We look for the thickness of a film with (100) faces that gives WP (Pnma) a mean nearest-neighbour distance of 2.439 Å, to within 0.001 Å. Each run is a PBE calculation in VASP 6.6.1. Each run must use one of the listed settings. These are 5.7, 8.5, 11.4 and 14.2 Å.

At 11.4 Å, the first run gives 2.458 Å.

Too high, then. With one run, the direction is not yet clear. We try 8.5 Å next and get 2.447 Å.

Right direction, too short a step. We go on to 5.7 Å and get 2.439 Å.

That is close enough to 2.439 Å. The search stops after three runs.